## Control of volume per atom in SnSe (rock salt) by share of Sn replaced by Mg

For SnSe (rock salt), we seek the share of Sn replaced by Mg that yields a volume per atom of 24.483 Å³ to within 0.300 Å³, by means of WC calculations in SIESTA 5.4.2. No settings other than 0, 25, 50, 75 and 100 % were included in the calculations.

The first calculation, at 75 %, gives 22.695 Å³. As the result lies below the target and the direction of change is not yet known, a second calculation is carried out at 25 %. It gives 25.799 Å³. A linear estimate based on the last two runs places the target near 46 %. The closest setting available is 50 %, which yields 24.358 Å³. This value meets the target within the tolerance, and no further calculations are required.